# Target isotopically pure lattice thermal conductivity at 300 K for B2SbP (P-4m2) and the shear strain between [110] and [001] that gets there

This search looks for the shear strain between [110] and [001] giving B2SbP (P-4m2) an isotopically pure lattice thermal conductivity at 300 K of 227.44 W/(m K), with a tolerance of 1.00 W/(m K). Each run is a PBEsol calculation in GPAW 26.7.0. We can run at 0, +1.12, +2.25 and +3.38 % and at no other settings.

First run at 0 %: 256.60 W/(m K). Value too high on the first run, at the limit of the range. With only one side left to try, +2.25 % is the obvious next step. It returns 237.13 W/(m K). On a straight line through the last two results, the target would lie at about +3.4 %. The nearest setting to hand is +3.38 %. It gives 227.86 W/(m K). That is within the tolerance of the target, so the search stops here after three runs.